Tuning the minimum direct gap of Si3N4 (P31c) by strain along [11-20] under uniaxial stress

The aim is to find the strain along [11-20] under uniaxial stress at which the minimum direct gap of Si3N4 (P31c) reaches 6.76 eV, within 0.01 eV. This is determined by calculations with PBE0@PBE in GPAW. The structures used here had been relaxed previously with a separate method, PBE. Calculations can be carried out only at the following settings: 0, +0.8, +1.6 and +2.4 %.

The initial run is made at 0 % and gives 6.83 eV.

At the limit of the range the value obtained was higher than required. The search therefore moves inward to +0.8 %, for which the calculation gives 6.76 eV.

This satisfies the tolerance. In total the search comprised two runs.